Search over pressure for a target volume per atom of SeCO (R3m)

At which pressure does the volume per atom of SeCO (R3m) come to 18.5 Å³, within 0.4 Å³? Runs with HSE06+D3 in VASP were made to find out. Runs were possible only at the following settings: 0, 1, 2 and 4 GPa.

A first run at 0 GPa gave 25.7 Å³. The result up to this point was too high, and pressure lowers the volume per atom. The search therefore went on with 1 GPa, which gave 22.0 Å³. A straight line through the last two runs reached the target at about 1.9 GPa. The nearest setting available, 2 GPa, gave 20.3 Å³. A linear estimate from the last two runs put the target at about 3.1 GPa. The run was made at 4 GPa, the nearest available, and gave 18.3 Å³. With this the target was reached within the tolerance. The search took four runs in total.